This search looked for the share of In replaced by Al that brought the band gap of GaIn2Sb2P (I-4m2) to 0.115 eV, within 0.050 eV, using r2SCAN+rVV10 calculations in VASP 6.6.1. Before these calculations, all structures were relaxed with r2SCAN. Runs were possible only at 0, 25, 50, 75 and 100 %.

The first calculation was done at 100 % and gave 0.695 eV.

The value from the first run, made at the edge of the available settings, was too high. This left settings on one side only. 75 % came next and gave 0.578 eV.

Continuing the same way, the next run was made at 50 %, giving 0.521 eV.

Still short of the target, the search went further in the same direction, to 25 %. The value there was 0.243 eV.

This moved toward the target without reaching it, so the search continued in the same direction to 0 %, which gave 0.000 eV.

No setting met the target. The target of 0.115 eV lay between the results for the neighbouring settings 0 % and 25 %, but neither result was within the tolerance. The closest was 0 %, with 0.000 eV. A straight line between the two results reaches the target at about 12 %.